Which of the crystals of space group P1 meets a set formation energy

The target was a formation energy of −0.794 eV/atom, within 0.070 eV/atom, among 11 crystals of space group P1. Calculations used PBEsol in VASP 6.6.1, one candidate at a time. For reference, the candidates' volumes per atom from earlier calculations were as follows.

```
candidate	volume per atom (Å³)
ZrW3O8	10.491
MgZnIn2Si2N6	11.937
Si6Ge3Sn3N16	12.312
Al2GaInSb4	30.381
TaNbN	13.148
Na2Ga2SiGe3O12	11.262
ZnHgSnSeS3	24.516
ZnCu2SnSeS3	20.206
Mg3Zn2Cd5Se4S6	24.141
Al2Ga4As5P	22.304
CuAg3Ge2S6	20.606
```

Among crystals of space group P1, a larger volume per atom had mostly gone with a higher formation energy in earlier results. The search used this as a guide, within crystals of space group P1 only. First, Al2GaInSb4 was calculated. Its formation energy came out as −0.090 eV/atom. Since the value exceeded the target, Mg3Zn2Cd5Se4S6 was chosen for its smaller volume per atom of 24.141 Å³. Its result was −0.834 eV/atom. With this result inside the tolerance, the crystal was identified and no further candidates were examined. The search used two runs.